The aim is to find the strain along [100] under uniaxial stress that gives TaNbN (Cm) a volume per atom of 13.65 Å³, to within 0.01 Å³. We run calculations with MACE-MPA-0 in MACE to find it. The runs are limited to -0.8, 0, +0.8 and +1.6 %.

The first result, at 0 %, is 13.69 Å³. The value so far is too high. We know that stretching a crystal usually gives it more volume. So the next run used −0.8 %. It gave 13.65 Å³. So the target of 13.65 Å³ is met within the tolerance. It took two runs.